Among 10 crystals that contain gallium, is there one whose formation energy comes to -0.19 eV/atom, within 0.03 eV/atom? The formation energy of each candidate is worked out in turn, using PET-MAD-S 1.6+D3(BJ) in UPET 0.3.1. The table that follows sets out the mean nearest-neighbour distance for each candidate, taken from earlier calculations.

```
candidate,mean nearest-neighbour distance (Å)
Ga5InN6 (P31m),1.9533
Al3Ga2In5As10 (Pm),2.4954
GaInN2 (P3m1),1.9895
Ga2In2SbAsP2 (Pm),2.4512
AlGa5P6 (Cm),2.3486
GaS (R3m),2.3274
Ga2In3Sb5 (Cm),2.7103
Al3GaIn2N6 (P31m),1.9319
Al2Ga3Sb3As2 (Imm2),2.5171
GaInSb2 (P3m1),2.6902
```

Looking at earlier results for crystals that contain gallium, a larger mean nearest-neighbour distance generally comes with a higher formation energy. This trend, limited to crystals that contain gallium, shapes the search. For Al3GaIn2N6, the first crystal calculated, the formation energy is -0.93 eV/atom. The result falls short, pointing to a crystal with a larger mean nearest-neighbour distance. We take Ga2In3Sb5, at 2.7103 Å, and obtain -0.20 eV/atom. This is the crystal being sought, so the search ends here.